The aim is to locate the strain along [100] under uniaxial stress for which W3MoTe4Se4 (Pm) has a uniaxial stress of -1.60 GPa, accurate to 0.30 GPa, and VASP 6.6.1 calculations at the rev-vdW-DF2 level serve this purpose. Calculations are available only at -2.4, -1.2, +1.2 and +2.4 %, so the answer has to be drawn from these settings.

At +2.4 %, the initial calculation yields 3.18 GPa.

The result so far was too high, and since more stretching needs more tensile stress, the next run used -1.2 %, which gave -1.77 GPa.

The result is therefore close enough to the target, and the search concluded after two runs.

Interpolated between the runs, the setting for a value of precisely -1.60 GPa is about -1.08 %.